### Which of the crystals that contain oxygen has the wanted minimum direct gap

The target is a minimum direct gap of 4.58 eV, within 0.10 eV, and the candidates are 13 crystals that contain oxygen. Calculations with r2SCAN in VASP 6.6.1 are run for one of them at a time.

The following table lists the formation energy for each candidate, taken from earlier calculations.

| candidate | structure | formation energy (eV/atom) |
|---|---|---|
| LuAlSi2O7 | C2/c | −3.2462 |
| CaTi2O5 | Cmcm | −3.3291 |
| KGaO2 | R-3m | −1.9265 |
| LiWBiO6 | Imma | −1.6663 |
| ScTaO4 | P2/c | −3.5105 |
| SrPtS2O | Cmcm | −1.1823 |
| LuScAl2O6 | R3 | −3.5859 |
| ScTaO4 | P-1 | −3.4937 |
| La2MgSiO6 | R-3 | −3.5011 |
| BaSnB2O6 | R-3 | −2.6277 |
| Li2Ta2CdO7 | I4/mmm | −2.6105 |
| Ba3WO6 | Fm-3m | −2.8678 |
| Mg2CdGe3O6 | Cm | −1.7157 |

Earlier results for crystals that contain oxygen show that those with a higher formation energy mostly have a smaller minimum direct gap, and this guides the choice.

The search begins with SrPtS2O, whose minimum direct gap turns out to be 0.81 eV.

We are below the target, so we move to a lower formation energy and take ScTaO4 (P-1) (−3.4937 eV/atom). The result is 4.03 eV.

Since the value is too low, we pick a candidate with a lower formation energy. That is LuScAl2O6, at −3.5859 eV/atom, which yields 5.33 eV.

Since the value is too high, we pick a candidate with a higher formation energy. That is La2MgSiO6, at −3.5011 eV/atom, which yields 4.66 eV.

This crystal satisfies the requirement, and we can stop after four runs.